## The formation energy of crystals that contain arsenic and a search for a target value

We have 10 crystals that contain arsenic to choose from. We want one with a formation energy of -0.26 eV/atom, give or take 0.01 eV/atom. Each candidate is calculated in turn with LDA in CP2K.

Each candidate comes with a known mean atomic mass, listed here:

```
candidate    structure  mean atomic mass (u)
Al5GaAs6          Pmm2                    55
Ga6SbAs5          P3m1                    76
InAs3Se3S3         R3m                    67
Ti2As3P2I3          Cm                    76
Ga2AsP             R3m                    61
Ga3InAs4          P3m1                    78
In6AsP5           C222                    77
Ga3InSb2As2       P3m1                    90
SiPbAsP            R3m                    85
Al2InSbAs2        Imm2                    73
```

Earlier results give us a rule of thumb for crystals that contain arsenic. When the mean atomic mass is higher, the formation energy is mostly higher too. This guides which candidate we try.

1. The first candidate is Ti2As3P2I3. Its formation energy comes out as -0.42 eV/atom.
2. That is too low. So next we pick a crystal with a higher mean atomic mass: SiPbAsP, at 85 u. It gives 0.06 eV/atom.
3. A straight line through the last two results puts the target at a mean atomic mass of about 79 u. Of the crystals left, Ga3InAs4 comes nearest, at 78 u. It gives -0.27 eV/atom.

That is close enough to -0.26 eV/atom. This crystal is the one we wanted.